## Tuning the band gap of Y4SiO8 (C2/m) by pressure

Search for the pressure that brings the band gap of Y4SiO8 (C2/m) to 3.55 eV, within 0.01 eV. The values are calculated with PBEsol in Quantum ESPRESSO. The calculations can be done at 0, 1.5, 3 and 6 GPa and at no other setting.

A first calculation at 0 GPa yields 3.48 eV.

A value that is too low at an end setting leaves one direction open. The search takes that direction. 1.5 GPa gives 3.51 eV.

The last two runs define a straight line. It hits the target near 3.5 GPa. The run at 3 GPa, the nearest setting, gives 3.55 eV.

This lies within the tolerance. The search ends.